This example shows how to search 10 crystals that contain antimony for a band gap of 0.31 eV, to within 0.02 eV, by calculating the band gap of one candidate at a time with BLYP+D3(BJ) in SIESTA.

Here is the volume per atom of each candidate, as found in earlier calculations.

| candidate | structure | volume per atom (Å³) |
|---|---|---|
| Ga7Sb4P3 | R3m | 25.47 |
| AlIn3SbP3 | Aem2 | 26.65 |
| In3SbAs2 | Cmc2_1 | 31.14 |
| In6SbAs4P | Cm | 29.64 |
| Al2Ga2SbAs3 | Amm2 | 24.49 |
| AlInSbAs | Pmm2 | 28.72 |
| AlGa3TlSb5 | R3m | 30.93 |
| Al2In2BiSbAs2 | Pmm2 | 29.47 |
| Al2In6SbAsP6 | Cm | 25.95 |
| Mg3Sb2 | P-3m1 | 24.98 |

Among crystals that contain antimony, a larger volume per atom has mostly gone with a smaller band gap in earlier results, and this helps us decide what to try next. First, AlInSbAs: the calculation gives 0.26 eV. Since the value is too low, we look for a smaller volume per atom. AlIn3SbP3 has 26.65 Å³, and its result is 0.27 eV. Too low. Following the rule of thumb, we move to a smaller volume per atom and try Ga7Sb4P3 (25.47 Å³), which gives 0.00 eV. Against the rule of thumb, Ga7Sb4P3 takes us further from the target. This shows that volume per atom is not the only thing that matters, but we continue. We are below the target, so we go to Al2Ga2SbAs3, whose volume per atom is smaller at 24.49 Å³. This gives 0.43 eV. A straight line through the last two results puts the target at a volume per atom of about 24.76 Å³. Of the crystals left, Mg3Sb2 comes nearest, with 24.98 Å³, and it gives 0.31 eV. This lies within the tolerance, so we have found our crystal after five runs.